Locating the biaxial strain in the (001) plane at which LuH2 (fluorite) reached the desired Fermi velocity

For LuH2 (fluorite), the aim was to find the biaxial strain in the (001) plane at which the Fermi velocity came to 7.14 ×10⁵ m/s, to within 0.01 ×10⁵ m/s. This was done by calculations with vdW-DF-cx, using SIESTA 5.4.2. Calculations could be performed at 0, +0.75, +1.5 and +2.25 %, and at these settings alone.

A first run was made at 0 %. It gave 7.24 ×10⁵ m/s. The first run used the extreme setting at one end of the available range, and its value was already too high. Only settings on one side of it could therefore bring the value down, and the next run used +1.5 %, which gave 7.18 ×10⁵ m/s. The last two runs, joined by a straight line, pointed to about +2.50 %. The next run was therefore made at +2.25 %, the nearest setting available, and gave 7.14 ×10⁵ m/s. The result was therefore close enough to the target of 7.14 ×10⁵ m/s, and no further runs were made.